How to set the biaxial strain in the (001) plane so that Sr2AlCdBi4 (I-4m2) reaches a chosen density

To find the biaxial strain in the (001) plane that brings the density of Sr2AlCdBi4 (I-4m2) to 7.52 g/cm³ (within 0.01 g/cm³), I ran a series of PBE calculations with CP2K 2026.2. For this one, runs can be done at -4.5, -3, -1.5 and 0 % and nowhere in between.

A first calculation at 0 % comes out at 7.37 g/cm³. The value so far is too low. Since stretching a crystal usually lowers its density, the next setting to try is -1.5 %, and that gives 7.43 g/cm³. The last step helped but fell short, so the next run goes further, to -3 %. The result is 7.49 g/cm³. Moving on in the same direction, to -4.5 %, gives 7.52 g/cm³. The result is within the tolerance around the target, which ends the search after four runs.